To find the biaxial strain in the (111) plane that brings the density of SiGe7 (P-43m) to 4.92 g/cm³ (within 0.01 g/cm³), I ran a series of PET-OMAD-S calculations with UPET. The choice is limited to -1.6, -0.8, 0, +0.8 and +1.6 %, so any answer has to be one of those.

At 0 % the result is 4.98 g/cm³. At this point the result is too high. The physics helps here: stretching a crystal usually lowers its density. So +1.6 % is the sensible next step, and it returns 4.86 g/cm³.

Fitting a straight line to the last two runs suggests +0.80 %. The closest setting on offer is +0.8 %, and the result is 4.92 g/cm³. That is within the tolerance, so the search stops here.